### Choosing among films that contain bismuth to match a set ionisation energy

The aim is to find a crystal among 8 films that contain bismuth whose ionisation energy is 3.0 eV, accurate to 0.1 eV. Candidates are run one at a time with HSE06@PBE in GPAW 26.7.0. For the structures, we used geometries relaxed with PBEsol. The table below lists the band gap for each candidate, taken from earlier calculations.

| candidate | crystal structure | film | band gap (eV) |
|---|---|---|---|
| CdBiS2Cl(001) | Pnma | 6.3 Å | 2.1 |
| BaNaBi(10-10) | P-62m | 14.8 Å | 0.8 |
| Bi2Se2O(100) | P4/nmm | 4.0 Å | 1.9 |
| CsBiBrF5(11-20) | – | 8 Å, Br at the surface | 3.1 |
| Al2Ga4BiSbP4(11-20) | – | 8 Å, Bi at the surface | 1.4 |
| InBiS3(010) | P2_1/m | 3.9 Å | 3.0 |
| NaBiS2(11-20) | R-3m | 6.0 Å | 1.0 |
| AlBiO3(11-20) | R3c | 5.4 Å | 3.8 |

In earlier work on films that contain bismuth, the ionisation energy has generally been higher where the band gap is larger, so we pick candidates with that in mind. We start with AlBiO3(11-20), which gives 5.7 eV. The result is too high. Choosing a smaller band gap, we take CdBiS2Cl(001), whose band gap is 2.1 eV, and get 6.1 eV. With CdBiS2Cl(001), the result moves further from the target rather than closer, so the band gap alone cannot guide the search. We keep going. Since the value is too high, a crystal with a smaller band gap comes next. That is BaNaBi(10-10), at 0.8 eV, and it yields 3.0 eV. That matches the target of 3.0 eV, and the search stops after three runs.